The aim was to find the pressure for which the mean nearest-neighbour distance of BaSnSO2 (P4/mmm) equals 2.377 Å within 0.003 Å. All runs used PBE in Quantum ESPRESSO 7.5. Calculations are available only at the following settings: 0, 2.5, 5 and 10 GPa.

The first setting, 0 GPa, gives a value of 2.396 Å.

It is known that pressure usually brings the atoms closer together. As the value so far was too high, the search moved to 5 GPa, where the result was 2.357 Å.

A linear estimate from the last two results places the target near 2.4 GPa. At the closest available setting, 2.5 GPa, we obtain 2.376 Å.

This agrees with the target of 2.377 Å within the tolerance, and the search ends after three runs.

All of the calculations discussed in this section are listed below in the order of execution.

```
pressure (GPa)  mean nearest-neighbour distance (Å)
0                                             2.396
5                                             2.357
2.5                                           2.376
```